The aim here is to find at which strain along a shortest lattice vector under uniaxial stress the ionisation energy of ZrSe2 (single layer) comes to 5.628 eV, within 0.001 eV. I answer this with PBE calculations in VASP 6.6.1. Calculations can be carried out only at the following settings: -2.4, -1.2, 0, +1.2 and +2.4 %.

The initial calculation at 0 % resulted in 5.625 eV.

The result is too low, but one point cannot show the direction of change, so I added a run at +1.2 %. This gave 5.628 eV. This lies within the tolerance around the target of 5.628 eV, so I ended the search after two runs.